Search over biaxial strain in the (001) plane for a given density of Pb2SO5 (C2/m)

This search varies the biaxial strain in the (001) plane for Pb2SO5 (C2/m). The target density is 6.883 g/cm³, within 0.010 g/cm³. Each run is a calculation with r2SCAN in VASP 6.6.1. The choice of setting is limited to -1, 0, +1 and +2 %.

Start at 0 %. The run gives 6.971 g/cm³. The value so far is too high. Since stretching a crystal usually lowers its density, the next setting is +2 %. It gives 6.802 g/cm³. A linear estimate from the last two runs gives about +1.0 %. The run is made at +1 %, the nearest setting. Result: 6.887 g/cm³. The result is close enough to the target. No further run is needed.